Of 11 crystals that contain germanium, one is sought whose minimum direct gap comes to 3.1 eV, within 0.2 eV. Each candidate is calculated in turn with vdW-DF-cx in SIESTA 5.4.2. The geometries used here had been relaxed with PBEsol. For each candidate, the mean atomic mass is already available:

```
candidate            mean atomic mass (u)
SiGeO4 (I-4)                         27.5
Li4GeO4 (Cmcm)                       18.3
Hf2SiGeO8 (I-4)                      48.8
HfGeO4 (Cmmm)                        52.5
SiGeO4 (C222_1)                      27.5
Si4Ge5Sn (Imm2)                      59.4
ZnGeO3 (R32)                         37.2
Ba2GeO4 (Pnma)                       58.8
Cs2Ge2Br3Cl3 (P4mm)                  75.7
ZrHf2Si2GeN8 (C2)                    49.2
SiGeO4 (C2/m)                        27.5
```

The search is guided by a trend seen in earlier results for crystals that contain germanium: where the mean atomic mass is higher, the minimum direct gap is mostly smaller.

The first candidate is Hf2SiGeO8, with a minimum direct gap of 4.6 eV.

Too high, so the search moves to a higher mean atomic mass. The choice is Si4Ge5Sn, with 59.4 u, which gives 0.4 eV.

A linear estimate from the last two results points to a mean atomic mass of about 52.6 u. The closest remaining candidate is HfGeO4, at 52.5 u, which gives 1.5 eV.

The value is too low. With a lower mean atomic mass of 49.2 u, ZrHf2Si2GeN8 is next and gives 1.8 eV.

After four runs, no crystal has been found. The results and the guiding rule place the mean atomic mass of the wanted crystal between 48.8 u and 49.2 u. None of the remaining candidates has a mean atomic mass in this interval. The nearest value, 1.8 eV, belongs to ZrHf2Si2GeN8.